# Finding the pressure at which YCuSO (Pmm2) reaches a chosen lattice parameter a

For YCuSO (Pmm2), the question is what pressure gives a lattice parameter a of 3.646 Å, within 0.009 Å. Runs at different settings were calculated in GPAW with PBEsol. Calculations can only be carried out at the following settings: 0, 5, 10, 15 and 20 GPa.

The value at 15 GPa, the first setting tried, is 3.681 Å.

At this stage the value is too high. Since pressure usually shortens the lattice parameters, the search moved to 20 GPa, and the calculation there gave 3.648 Å. With this value inside the tolerance, the search is finished.